### Screening crystals with the rock-salt structure for a target bulk modulus

The question addressed is which of 12 crystals with the rock-salt structure reaches a bulk modulus of 271 GPa, within 10 GPa. The bulk modulus is obtained candidate by candidate from LAK calculations in VASP 6.6.1.

Values of the mean nearest-neighbour distance from earlier calculations are listed below for all candidates.

```
candidate  mean nearest-neighbour distance (Å)
NaCl                                      2.80
YN                                        2.47
TaC                                       2.25
ZrN                                       2.31
NaBr                                      2.94
TaN                                       2.22
MgO                                       2.10
HfN                                       2.27
LaP                                       3.06
TiN                                       2.14
NiO                                       2.12
LiBr                                      2.75
```

The choice of candidates is guided by earlier results for crystals with the rock-salt structure, in which a larger mean nearest-neighbour distance mostly accompanies a lower bulk modulus.

NaBr is calculated first. Its bulk modulus is 35 GPa. The value is below the target. A smaller mean nearest-neighbour distance is therefore sought, and TaC (2.25 Å) is calculated next, giving 330 GPa. Since the result is too high, the search moves to a larger mean nearest-neighbour distance. The candidate ZrN, whose mean nearest-neighbour distance is 2.31 Å, gives 251 GPa. A linear estimate from the last two results places the target near a mean nearest-neighbour distance of 2.29 Å. The nearest remaining candidate is HfN, with 2.27 Å, which yields 277 GPa. This crystal therefore meets the target of 271 GPa, and the search concludes after four runs.